Finding the strain along [0001] under uniaxial stress that gives SiGe (R-3m) a target minimum direct gap

Using HSE06@PBE in GPAW, the strain along [0001] under uniaxial stress was adjusted from run to run to bring the minimum direct gap of SiGe (R-3m) to 1.625 eV, within 0.005 eV. The crystal structures had been relaxed beforehand with LDA, not with the method used for these calculations. The available settings are limited to 0, +0.5, +1 and +1.5 %.

Starting at 0 %, the value obtained is 1.585 eV.

An undershoot at the very first run, which used the outermost setting, leaves a single direction open. Moving one step in that direction, to +0.5 %, gives 1.625 eV. With 1.625 eV at +0.5 %, the condition is satisfied and the search ends after two runs.